Finding the biaxial strain in the (010) plane at which Al2InN3 (Cc) reaches a target effective hole mass

Target: an effective hole mass of 0.689 mₑ for Al2InN3 (Cc), within 0.004 mₑ. Setting to vary: biaxial strain in the (010) plane. Each value is calculated with PBEsol in VASP 6.6.1. The available settings are -1.5, -0.75, 0, +0.75 and +1.5 %. No other values can be run.

Starting at 0 % gives 0.708 mₑ. The result lies above the target. To see which way to move, we run at -0.75 %. The value there is 0.726 mₑ. The linear estimate from the last two runs is about +0.79 %. We take +0.75 %, the closest available setting. The result is 0.689 mₑ. That is close enough to 0.689 mₑ. We stop here.